## Finding the share of As replaced by Sb that gives BAs (zinc blende) a target band gap

Runs with HSE03 in VASP are used to find the share of As replaced by Sb at which the band gap of BAs (zinc blende) equals 1.703 eV within 0.030 eV. All structures were taken after a relaxation with PBE. Calculations are available only at the following settings: 0, 25, 50, 75 and 100 %.

The first run, at 75 %, gives 1.235 eV. The value is below the target, but the direction is not yet known, so we try 50 %. This gives 1.286 eV. The last step went the right way but not far enough, so 25 % comes next. It gives 1.497 eV. The last two runs, joined by a straight line, point to about 1 %. The run at 0 %, the nearest setting, gives 1.709 eV. The target is reached at 0 %, with 1.709 eV, after four runs.